Screening crystals of four elements for a target band gap

We searched among 15 crystals of four elements for one with a band gap of 3.2 eV, within 0.1 eV, calculating the band gap with WC in FLEUR for one candidate at a time. All calculations were performed on structures that had previously been relaxed with PBEsol.

For all candidates, the mean atomic mass is available in advance and is summarized below.

```
candidate     structure  mean atomic mass (u)
Ba2ZrMoO6         Fm-3m                  55.8
MnFe2Ni5Pt2        P4mm                  85.0
Li2TaNbO6            R3                  38.4
HfZn2SnO6            R3                  52.4
Mn2ZnNi4Ge         C2/m                  60.3
TiTaSiGe           Pmmm                  82.4
Al2GaInO6            R3                  33.5
Ca2Mg4Te3S3        C2/m                  54.7
TaNbCo2Ru2         Imm2                  99.0
YSc3InN5            R3m                  40.9
CsRbPdCl6         F-43m                  59.7
LaYSc2O6         P4/mmm                  41.4
Y6ScInN8           C2/m                  50.3
AlGaSbAs     I2_12_12_1                  73.3
MnFe2Ni5Pd4        Pmm2                  73.8
```

Among crystals of four elements, earlier results indicate that a higher mean atomic mass is mostly accompanied by a smaller band gap. This relation was used to select the next candidate. The first candidate, HfZn2SnO6, gives a band gap of 2.6 eV. As the value lies below the target, the search continued with LaYSc2O6, which has a lower mean atomic mass of 41.4 u and gives 2.6 eV. This is below the target, so we turned to a crystal with a lower mean atomic mass, namely Al2GaInO6 (33.5 u), which gives 3.2 eV. With agreement within the tolerance, this crystal is the one sought, found after three runs.